Here the biaxial strain in the (001) plane is varied until the minimum optical phonon frequency of MgAgSb (half-Heusler) comes to 139.07 cm⁻¹, allowing 0.50 cm⁻¹ either way. Each run is a PBEsol calculation in SIESTA. Runs can be set up at -1.2, 0, +1.2 and +2.4 %, but not at any setting other than these.

The first run, at +2.4 %, gives 131.58 cm⁻¹.

At an end of the range, the first value was too low. There is nothing further out to try, so the search steps inward to +1.2 %, where the value is 139.29 cm⁻¹. That is within tolerance of the target, so the search stops here.